The task is to find the strain along [001] under uniaxial stress at which the volume per atom of Si2SnC (Fmm2) reaches 19.225 Å³, within 0.020 Å³. This is determined by calculations with PBE in VASP. Settings other than -1, 0, +1 and +2 % cannot be run.

Run 1 at 0 % gives 19.020 Å³.

Given that the present value is too low and that stretching a crystal usually gives it more volume, the appropriate next setting is +1 %. It gives 19.122 Å³.

A straight line through the last two runs reaches the target at about +2.0 %. The nearest available setting is +2 %, which gives 19.227 Å³.

This meets the target of 19.225 Å³ within the tolerance, and the search stops here.